## Uniaxial stress of Al8Sb3As3P2 (P3m1) as a function of strain along [0001] under uniaxial stress

The aim is to find the strain along [0001] under uniaxial stress for which Al8Sb3As3P2 (P3m1) has a uniaxial stress of −3.266 GPa, with a tolerance of 0.300 GPa. Each run is a calculation with r2SCAN in VASP. Results can be looked up for the settings -2.4, -1.2, +1.2 and +2.4 %, but not for any intermediate setting.

Starting at +2.4 %, we obtain 3.209 GPa. Given that the value is too high and that more stretching needs more tensile stress, the appropriate next setting is +1.2 %. It yields 1.625 GPa. Drawing a straight line through the last two results, we expect the target at about −2.5 %. The run at −2.4 %, the nearest setting we can use, gives −3.361 GPa. This meets the target within the tolerance. In total the search took three runs.